Which of 13 crystals with the rock-salt structure has a lattice parameter a of 5.7727 Å, within 0.0700 Å? Lattice parameter a is calculated one candidate at a time with revTPSS in VASP 6.6.1.

Mean atomic mass is known for all candidates and listed here:

```
candidate  mean atomic mass (u)
TaC                        96.5
LuTe                      151.3
TbO                        87.5
GdBi                      183.1
NiO                        37.3
LaN                        76.5
SbTe                      124.7
AlSb                       74.4
SnSb                      120.2
InSb                      118.3
MgSe                       51.6
YAs                        81.9
AlAs                       51.0
```

Earlier results for crystals with the rock-salt structure show that those with a higher mean atomic mass mostly have a larger lattice parameter a. This guides the choice.

The first candidate, AlSb, gives 5.6905 Å. That is too low, so the next candidate has a higher mean atomic mass: YAs, with 81.9 u. It gives 5.7963 Å. This crystal lies within tolerance of the target, and the search is complete.